**Adjusting biaxial strain in its plane to reach a target ionisation energy in Ga2SeS (single layer)**

At which biaxial strain in its plane does Ga2SeS (single layer) have an ionisation energy of 5.941 eV, to within 0.005 eV? Calculations with PBE in VASP 6.6.1 are used to answer this. Runs are possible only at the following settings: 0, +1, +2 and +3 %.

The search begins at 0 %, which gives 5.980 eV. Starting from an end setting gave a result that is too high. The search therefore proceeds in the one direction left open, to +1 %, where the result is 5.941 eV. Being within the tolerance, this result concludes the search.